Which of 9 crystals of space group C2 has a shear modulus of 52 GPa, within 2 GPa? We calculate the shear modulus with PET-OMAD-S+D3(BJ) in UPET 0.3.1, one candidate at a time. The starting point is the mean nearest-neighbour distance of each candidate, which earlier calculations supply as follows.

<table>
<tr><th>candidate</th><th>mean nearest-neighbour distance (Å)</th></tr>
<tr><td>Al2Cu2SeS3</td><td>2.2592</td></tr>
<tr><td>Al3InAs2N2</td><td>2.0740</td></tr>
<tr><td>Zn6Te2Se3S</td><td>2.3966</td></tr>
<tr><td>Al3GaIn2Sb2As4</td><td>2.5085</td></tr>
<tr><td>Mg3Zn3Al4N8</td><td>1.9305</td></tr>
<tr><td>Al2Ga4PN5</td><td>1.9577</td></tr>
<tr><td>Ga2Cu2SeS3</td><td>2.2630</td></tr>
<tr><td>In2Cu2SeS3</td><td>2.3192</td></tr>
<tr><td>Hf3Si3N8</td><td>1.7921</td></tr>
</table>

The choice of the next candidate follows a trend seen in earlier results for crystals of space group C2: a larger mean nearest-neighbour distance mostly comes with a lower shear modulus.

A first calculation, for Al3GaIn2Sb2As4, returns 26 GPa. We are below the target and move to Al2Cu2SeS3, whose mean nearest-neighbour distance of 2.2592 Å is smaller. This gives 30 GPa. Since the result falls short of the target, the next candidate has a smaller mean nearest-neighbour distance. We take Al3InAs2N2 (2.0740 Å) and find 53 GPa. This crystal matches the target 52 GPa and ends the search after three runs.